# Finding the strain along [001] under uniaxial stress that gives BaF2 (fluorite) a target c-axis lattice thermal conductivity at 300 K

Here I determine, with PBEsol calculations in GPAW, the strain along [001] under uniaxial stress at which BaF2 (fluorite) has a c-axis lattice thermal conductivity at 300 K of 7.47 W/(m K) within 0.08 W/(m K). I could only run the calculations at -2.4, -1.2, +1.2 and +2.4 %.

At +2.4 %, the first result is 5.82 W/(m K). The first run uses the setting at one end of the range and gives a value that is too low. Only settings on one side remain, so +1.2 % comes next. It gives 6.25 W/(m K). From a straight line through the last two points, the target should lie at about -2.2 %. The closest setting I can use is -2.4 %, and it gives 7.43 W/(m K). With this, the search is done. The result is within the tolerance, and it took three runs.